**On the biaxial strain in the (0001) plane needed for a given minimum direct gap in ScGaO3 (R3c)**

For ScGaO3 (R3c), the aim is a minimum direct gap of 3.666 eV, within 0.010 eV, and the biaxial strain in the (0001) plane needed for it is sought through calculations with PBE in VASP. Runs could be performed at -2, -1, 0, +1 and +2 % and at no other settings.

A first calculation at +2 % gives 3.254 eV. With the first run placed at the extreme end of the range and its result too low, the search could only move in one direction. +1 % was therefore tried next, giving 3.433 eV. The last two runs, joined by a straight line, point to about −0.3 %. The closest available setting, 0 %, gives 3.605 eV. Further along, at −2 %, the value becomes 3.695 eV, the previous step having been too short. A straight line through the last two runs reaches the target at about −1.4 %. The nearest available setting is −1 %, which gives 3.659 eV. That result is within the tolerance, and no further runs were needed.